### Finding the strain along [001] under uniaxial stress that gives BaSrHfTiO6 (Pmmm) the minimum direct gap we want

I searched for the strain along [001] under uniaxial stress at which the minimum direct gap of BaSrHfTiO6 (Pmmm) is 2.590 eV, give or take 0.005 eV, using PBE+U in SIESTA. Keep in mind that the calculations can only be done at -3, -2, -1 and 0 %.

Starting at -1 %, the calculation gave 2.671 eV. Since the value was too high and a single run gives no direction, I tried -3 % next and got 2.589 eV. This lands close enough to the target of 2.590 eV, and the search ended after two runs. For exactly 2.590 eV, interpolating between the runs suggests roughly -2.98 %.